Calculations with PET-OMAD-S in UPET 0.3.1 were used to determine the pressure for which Nb3Mo3C4 (P4mm) reaches a density of 8.60 g/cm³, within 0.01 g/cm³. The available runs are restricted to 0, 2.5, 5 and 7.5 GPa, and intermediate settings were not computed.

The first run, at 0 GPa, gives 8.52 g/cm³.

So far the result is too low. Because pressure raises the density, the search continued with 2.5 GPa and obtained 8.60 g/cm³. The target, 8.60 g/cm³, is thus reached within the tolerance after two runs, and the search ends.